We determine the pressure at which the density of Au (fcc) reaches 19.55 g/cm³ to within 0.04 g/cm³, using PBEsol calculations in Quantum ESPRESSO. No settings other than 0, 2, 4 and 8 GPa were included in the calculations.

At 4 GPa, the first run returns 19.73 g/cm³. The result to date is too high. It is established that pressure raises the density, so the search continues with 0 GPa, for which a value of 19.31 g/cm³ is obtained.

From a linear estimate through the last two points, the target should lie at roughly 2.3 GPa. At 2 GPa, the closest available setting, we obtain 19.53 g/cm³. As this matches 19.55 g/cm³ within the tolerance, the procedure is complete after three runs.